We want the lattice parameter c of Ni3C (R-3c) to be 12.94 Å, within 0.07 Å. The question is which share of Ni replaced by Pd gives this. Calculations with PET-OMat-S in UPET answer it. The allowed settings are 0, 16.7, 50, 83.3 and 100 %. We cannot run a calculation at any other setting.

At 50 %, the first calculation gives 13.62 Å. This is too high. One run does not show which way to go. So a second run is made at 100 %. It gives 14.31 Å.

A linear estimate from the last two runs gives about 1 %. The nearest available setting is 0 %. There we get 12.97 Å. The result lies within the tolerance. We are done after three runs.